Searching crystals of space group C2/m that contain oxygen for a given band gap

Among 10 crystals of space group C2/m that contain oxygen, we seek a band gap of 3.08 eV, within 0.10 eV. Each trial is one PBEsol calculation in CP2K.

Start from formation energy, known for each candidate from earlier calculations.

```
candidate	formation energy (eV/atom)
TiRuBi2O6	-1.41
Zr3HfO8	-3.51
LuGaO3	-2.65
TaNO	-2.11
TiGe3O8	-1.98
BaW2O6	-2.49
ScGa2Cu3O6	-1.67
LaLuO3	-3.44
ZrGeO4	-2.46
TaAlO4	-3.06
```

Earlier results for crystals of space group C2/m that contain oxygen show that a higher formation energy mostly goes with a smaller band gap. This guides the choice. Calculating Zr3HfO8 first yields a band gap of 3.56 eV. To bring the value down, we choose a higher formation energy. LaLuO3 has −3.44 eV/atom and gives 3.73 eV. The value for LaLuO3 is further off than before, against the rule of thumb. Formation energy is not all that matters, and the search continues. Since the value is too high, TaAlO4 follows, its formation energy being higher at −3.06 eV/atom. It yields 4.14 eV. TaAlO4 goes the wrong way, contrary to the rule of thumb. So formation energy is not the whole story. We go on. Since the value is too high, BaW2O6 follows, its formation energy being higher at −2.49 eV/atom. It yields 1.20 eV. The last two results, on a straight line, meet the target at a formation energy of about −2.85 eV/atom. Nearest among those left: LuGaO3, −2.65 eV/atom, giving 3.01 eV. This is the one looked for. It agrees with 3.08 eV within the tolerance.